Which of 9 crystals of three elements has a volume per atom of 16.19 Å³, to within 0.80 Å³? I answer it with PBE in VASP 6.6.1, one candidate after another. The table below lists the mean atomic mass of each candidate, which is already known.

| candidate | mean atomic mass (u) |
|---|---|
| CdSnO2 (P3m1) | 65.8 |
| Ga2PdS2 (Cmmm) | 62.0 |
| Sr3BBi (Pm-3m) | 96.5 |
| NaOs2H6 (F-43m) | 45.5 |
| Al2SiF2 (P-3m1) | 24.0 |
| BaTiO3 (R3m) | 46.6 |
| Ge2Bi2S (P4/mmm) | 119.1 |
| RbTlS (Immm) | 107.3 |
| Nb3Si2O (P-6m2) | 58.5 |

I let earlier results for crystals of three elements guide the choice. In those, the volume per atom is mostly larger where the mean atomic mass is higher.

The first candidate is BaTiO3, with a volume per atom of 13.52 Å³. Too low, so I move to a higher mean atomic mass. Nb3Si2O has 58.5 u and comes out at 15.79 Å³. This lies within the tolerance, so the search ends with this crystal after two runs.